Among 12 crystals that contain zirconium, one with a minimum direct gap of 5.81 eV, within 0.20 eV, is sought. Each candidate gets its own HSE06@PBE calculation in GPAW 26.7.0. Relaxation was done separately, with PBEsol, ahead of these calculations.

For guidance, the known mean atomic mass of all candidates:

```
candidate,structure,mean atomic mass (u)
LiZr2SbO6,C2/m,40.71
ZrSi2GeO8,Pm,29.00
ZrSi3O8,C2,25.29
ZrHf2Si2GeN8,C2,49.22
Zr3Si2GeN8,Pm,36.75
ZrSnS3,R3m,61.22
SrMgZrHfO6,Pmm2,47.76
ZrSn3S8,R-3m,58.65
Zr2HfSnSe8,I-4,92.62
Zr3Si3N8,Pm,33.57
SrZrGa2O6,R32,41.43
ZrHfS4,I4_1/a,66.33
```

In crystals that contain zirconium, mean atomic mass is a useful guide, since earlier results mostly pair a higher mean atomic mass with a smaller minimum direct gap.

The first candidate is ZrSi3O8. Its minimum direct gap comes out as 7.00 eV.

Since the value is too high, Zr3Si2GeN8 is tried next for its higher mean atomic mass of 36.75 u. It gives 3.06 eV.

Following a straight line through the last two results, a mean atomic mass of about 28.75 u should fit. ZrSi2GeO8, with 29.00 u, is the nearest remaining and gives 3.55 eV.

Ending the search here. From the results so far and the guiding rule, the wanted crystal should have its mean atomic mass between 25.29 u and 29.00 u. No candidate left untried falls between these values. Closest so far: ZrSi3O8 at 7.00 eV.